At which strain along [001] under uniaxial stress does GaP (zinc blende) have a uniaxial stress of −0.856 GPa? We accept a deviation of 0.200 GPa. The calculations use r2SCAN in the unnamed code. The available settings are -1.6, -0.8, +0.8 and +1.6 %. No other values can be used.

First we calculate at +0.8 %. This gives 0.861 GPa. The value so far is too high. Since more stretching needs more tensile stress, we move to −1.6 %. It gives −1.660 GPa. A straight line through the last two points crosses the target near −0.83 %. The closest setting we can run is −0.8 %. It gives −0.841 GPa. The result is within the tolerance. The search is done.